The strain along [11-20] under uniaxial stress at which HfSnSe2S2 (P3m1) attains a band gap of 0.32 eV, within 0.01 eV, is sought through calculations with LDA in FLEUR. Structural relaxation preceded the calculations and was done with r2SCAN+D3(BJ). The computed data cover only the settings -2.25, -1.5, -0.75 and 0 %.

The first run, at 0 %, gives 0.51 eV. Since the result at the extreme setting was already too high, the search continues on the one remaining side with -0.75 %, which gives 0.45 eV. A straight line through the last two runs reaches the target at about -2.38 %, and the nearest available setting, -2.25 %, gives 0.32 eV. The target of 0.32 eV is thus met within the tolerance.